Task: find which of 12 films that contain arsenic has an ionisation energy of 4.66 eV within 0.04 eV, calculating the ionisation energy with LDA in GPAW 26.7.0 for one candidate at a time.

Earlier calculations give the band gap of each candidate:

| candidate | crystal structure | film | band gap (eV) |
|---|---|---|---|
| BeSnAs2(11-20) | R3m | 7.9 Å | 0.3 |
| Ga2AsP(11-20) | R3m | 7.8 Å | 1.0 |
| B6AsP2N3(10-10) | P31m | 13.0 Å | 0.2 |
| BeGeAs2(11-20) | R3m | 7.6 Å | 0.2 |
| Al4As3N(10-10) | – | 14 Å, N at the surface | 1.0 |
| Ga2BiAs(11-20) | R3m | 8.4 Å | 0.5 |
| GaInBiAs(11-20) | P3m1 | 4.3 Å | 1.3 |
| In3SbAsP(100) | Imm2 | 8.6 Å | 0.6 |
| B2SbAs(11-20) | R3m | 3.5 Å | 1.0 |
| Ga3AlAs4(010) | Cm | 4.0 Å | 1.8 |
| CaBe2As2(11-20) | P-3m1 | 9.5 Å | 0.9 |
| GaAs(110) | – | 8 Å, As at the surface | 1.0 |

In earlier results for films that contain arsenic, band gaps and ionisation energies mostly rise together, a larger band gap going with a higher ionisation energy. This guides the choice. The first run, for Al4As3N(10-10), gives 4.94 eV. Above the target, so a smaller band gap is needed: In3SbAsP(100), at 0.6 eV, gives 4.85 eV. Too high, hence Ga2BiAs(11-20), with band gap 0.5 eV, which is smaller. It gives 4.64 eV. The result meets 4.66 eV within the tolerance, and this crystal is the one looked for.